Which of the 14 crystals that contain boron reaches a Young's modulus of 499.07 GPa, within 20.00 GPa? To answer this, PET-OMat-S calculations in UPET 0.3.1 are run for one candidate at a time.

Earlier calculations give the volume per atom of each candidate, as listed below.

```
candidate	volume per atom (Å³)
GdB3C3 (R3m)	9.97
B3SbAsP (Imm2)	14.57
MoB4 (Immm)	8.56
AlGa2B3N6 (P3m1)	8.63
Mn4BC (Pbcm)	8.69
Sc3Al3In5BN12 (P31m)	13.23
Al2B2P3N (P3m1)	13.59
In2B2SbAs2P (Pmm2)	21.37
Fe3B (Cmcm)	9.72
NdCoB2 (Pmn2_1)	13.00
B4PN3 (Amm2)	7.38
AlInB2N4 (Pm)	10.47
MnCoNi2B2 (Cm)	8.96
ScNi3B2 (P6/mmm)	10.45
```

Earlier results for crystals that contain boron show that those with a larger volume per atom mostly have a lower Young's modulus, and this guides the choice.

The first candidate is AlInB2N4, with a Young's modulus of 202.66 GPa. This is too low, so a crystal with a smaller volume per atom is next: B4PN3, with 7.38 Å³. It gives 526.39 GPa. Linear estimation from the last two results suggests a volume per atom of about 7.64 Å³. With 8.56 Å³, MoB4 is the nearest candidate left. It yields 513.03 GPa. Thus the crystal being looked for is found after three runs.